Target: a maximum zone-centre phonon frequency without LO shift of 653 cm⁻¹ for SnO2 (rutile), within 5 cm⁻¹. Variable: biaxial strain in the (001) plane. Method: RPBE in VASP. The available settings are limited to -3, -1.5, 0, +1.5 and +3 %.

The first run, at 0 %, gives 701 cm⁻¹. Since the value is too high and a single run gives no direction, the next run is at -3 %. Result: 749 cm⁻¹.

By a linear estimate the target lies at about +3.0 %. The next run is at the nearest available setting, +3 %: 653 cm⁻¹. The result lies within tolerance. Total: three runs.